Among 12 crystals that contain sulfur, one with a shear modulus of 41.5 GPa (tolerance 1.0 GPa) is sought. Candidates are calculated one by one using MACE-MPA-0 in MACE.

The volume per atom of each candidate is known from earlier calculations and is listed below.

```
candidate        structure  volume per atom (Å³)
CdHg2Se2S             Imm2                 29.43
MoSn3S8               R-3m                 23.32
MgZn5S6                 R3                 20.73
MgCd2Se2S             P2_1                 27.82
AlWS4                 Cmmm                 19.21
ScInFeS4              Imma                 21.28
Mg2SeS                R-3m                 19.24
CaTiSO2             P4/mmm                 14.83
Cu4Hg2GePbSe2S6         Cm                 22.52
LiAlS2                P3m1                 20.09
Ni2SeS                R-3m                 14.25
Cs4SeS                R-3m                 48.49
```

In earlier results for crystals that contain sulfur, volumes per atom and shear moduli mostly moved in opposite directions: a larger volume per atom, a lower shear modulus. This trend guides the selection here.

1. ScInFeS4 is calculated first and gives 25.3 GPa.
2. The value falls short of the target. Next is Ni2SeS, which has a smaller volume per atom (14.25 Å³). Result: 41.2 GPa.

This is the crystal that was looked for, and the search ends.